At which pressure does the linear thermal expansion coefficient at 300 K of SnTe (rock salt) come to 12.25 ×10⁻⁶/K, within 0.40 ×10⁻⁶/K? This was answered with PBEsol calculations in VASP 6.6.1. Runs were possible only at 0, 1.5, 3 and 6 GPa.

The first run, at 0 GPa, gave 18.23 ×10⁻⁶/K.
The search opened at an extreme setting. The value there exceeded the target, so the next run moved inward to 3 GPa, which yielded 12.43 ×10⁻⁶/K.
The tolerance was met at this point, and the search for 12.25 ×10⁻⁶/K was complete.